## Finding the thickness of a film with (111) faces that gives PdRu3 (Cu3Au type) its target mean nearest-neighbour distance

The question for PdRu3 (Cu3Au type) is at which thickness of a film with (111) faces its mean nearest-neighbour distance reaches 2.5862 Å, within 0.0040 Å. We answer it with PBEsol calculations in the unnamed code. The settings available for runs are 4.4, 8.7, 13.1 and 17.5 Å, and only those.

Starting point: 13.1 Å, which gives 2.6165 Å.

That is too high, and one run does not show which way to move, so the second run goes at 8.7 Å. It gives 2.5875 Å.

The search ends here, since this is within the tolerance. Total: two runs.